### Tuning the lattice parameter a of CdGeSn2O4 (Cm) by pressure

At which pressure does CdGeSn2O4 (Cm) reach a lattice parameter a of 4.7619 Å, within 0.0070 Å? We answer this with rev-vdW-DF2 calculations in VASP 6.6.1. We can run at 0, 1.5, 3 and 4.5 GPa only.

A first run at 0 GPa returns 4.9053 Å. Next comes 3 GPa, chosen because pressure usually shortens the lattice parameters and the value so far is too high. This run gives 4.8030 Å. Next, a linear estimate: about 4.2 GPa. The nearest available setting is 4.5 GPa, and it gives 4.7599 Å. Since this falls within the tolerance, no further run is needed.